Calculations with PBEsol in VASP locate the strain along [100] under uniaxial stress that brings the transverse strain of Li4Ag2BiSb (P4/nmm) to 0.31 %, within 0.03 %. The runs are restricted to -1, -0.5, +0.5 and +1 %.

A first calculation at +0.5 % yields -0.17 %. With the current value too low, the search moves to -1 %, because a crystal that is stretched in one direction usually shrinks across it. This setting gives 0.32 %. As this lies within the tolerance, no further runs are needed. The search took two runs.